The aim is to find which of 8 crystals of space group Fm-3m has a bulk modulus of 204.68 GPa, within 7.00 GPa. The bulk modulus is calculated for one candidate at a time with PET-MAD-S 1.6+D3(BJ) in UPET. From earlier calculations, the volume per atom of each candidate is known. The values are given in the following table.

```
candidate,volume per atom (Å³)
Cs2SnF6,20.82
Ba2TiPbO6,14.10
Cs7KF8,25.78
Cs2TaNbS6,23.40
Ba6BiAsN2,31.77
SrV2O6,11.48
V2CdO6,11.19
Rb2TaNbS6,22.89
```

For crystals of space group Fm-3m, earlier results indicate that the bulk modulus is mostly lower when the volume per atom is larger. This rule guided the next choice.

The first calculation is for Ba2TiPbO6 and gives 147.59 GPa.

Since the value is too low, the next candidate should have a smaller volume per atom. V2CdO6 (11.19 Å³) is chosen and gives 221.99 GPa.

From the last two results, a linear estimate gives roughly 11.87 Å³ for the volume per atom. The candidate left that comes nearest is SrV2O6 (11.48 Å³). It gives 208.92 GPa.

This is the crystal being searched for, and the search ends after three runs.